Question: at which pressure does the basal-plane product of resistivity and mean free path of Sn (I4_1/amd) reach 7.80 ×10⁻¹⁶ Ω m², within 0.01 ×10⁻¹⁶ Ω m²? We answer this with PBE calculations in VASP 6.6.1. Only the settings 0, 2, 4, 6 and 8 GPa are available for runs.

The first run, at 0 GPa, gives 7.87 ×10⁻¹⁶ Ω m². The opening run used one end of the settings. Its value is above what we want. Only the settings on one side can help now. With 4 GPa, the result is 7.75 ×10⁻¹⁶ Ω m². A straight line through the last two points hits the target near 2.3 GPa. Running at 2 GPa, the closest setting, gives 7.80 ×10⁻¹⁶ Ω m². That is within the tolerance of the target. The search ends here.